Runs in VASP 6.6.1 with PBEsol are used to find the pressure at which the entropy at 298 K of VB2 (P6/mmm) comes to 9.59 J/(K·mol of atoms), to within 0.05 J/(K·mol of atoms). The choice is restricted to 0, 5, 10 and 15 GPa.

First run at 15 GPa: the result is 9.27 J/(K·mol of atoms).

The first run used the setting at one end of the range, and its value was too low. Only settings on one side remain, so 5 GPa is next. It gives 9.88 J/(K·mol of atoms).

On a linear estimate the target lies at about 9.8 GPa. The nearest setting that can be used is 10 GPa. It gives 9.56 J/(K·mol of atoms).

That meets the target of 9.59 J/(K·mol of atoms) within the tolerance, so no further runs are needed.